At what biaxial strain in the (001) plane does LuAl6Cu6 (Immm) reach a mean nearest-neighbour distance of 2.5668 Å, within 0.0020 Å? Calculations with PBE in GPAW can answer that, as follows. Runs can be set up at -1.6, -0.8, 0, +0.8 and +1.6 %, but not at any setting other than these.

A first run at 0 % comes out at 2.5954 Å.

Here it helps to recall that stretching a crystal usually moves its atoms apart. The value is currently too high, so the next run uses -1.6 % and gives 2.5670 Å. That is within tolerance of the target, so the search stops here.